Using PBE+D3(BJ) in VASP, we calculate the volume per atom of SnSe2 (CdI2 type) at several settings of the strain along [0001] under uniaxial stress, looking for the one that gives 25.468 Å³ within 0.020 Å³. Runs are available at -2.25, -1.5, -0.75 and 0 % and at no other settings.

A first calculation at -1.5 % yields 25.324 Å³. A value that is too low can be corrected with some basic physics: stretching a crystal usually gives it more volume. So we move to 0 %. This gives 25.598 Å³. A linear estimate from the last two runs points to about -0.71 %. The nearest setting available is -0.75 %, and there the result is 25.457 Å³. We are now close enough to the target of 25.468 Å³, and the search is complete after three runs.